Adjustment of strain along [100] under uniaxial stress to reach a set minimum direct gap for ZrO2 (P2_1/c)

Calculations with PBEsol in the unnamed plane-wave code were used to find at which strain along [100] under uniaxial stress the minimum direct gap of ZrO2 (P2_1/c) came to 3.735 eV, within 0.007 eV. The available settings were limited to -2.4, -1.2, 0, +1.2 and +2.4 %, and no runs were made at other values.

The run at 0 % came first and gave 3.641 eV.

With the result too low and no direction yet known, the next run was placed at +2.4 %. It gave 3.598 eV.

The last step had gone the wrong way, so the next run was made on the other side, at -1.2 %. It gave 3.681 eV.

From the last two runs, a linear estimate placed the target at roughly -3.5 %. The nearest setting available was -2.4 %, which gave 3.735 eV.

The result lay within the tolerance around the target of 3.735 eV, so no further run was made.

Each of the runs described above appears in the table below, in the order in which it was made.

```json
[
  {"strain (%)": 0, "minimum direct gap (eV)": 3.641},
  {"strain (%)": 2.4, "minimum direct gap (eV)": 3.598},
  {"strain (%)": -1.2, "minimum direct gap (eV)": 3.681},
  {"strain (%)": -2.4, "minimum direct gap (eV)": 3.735}
]
```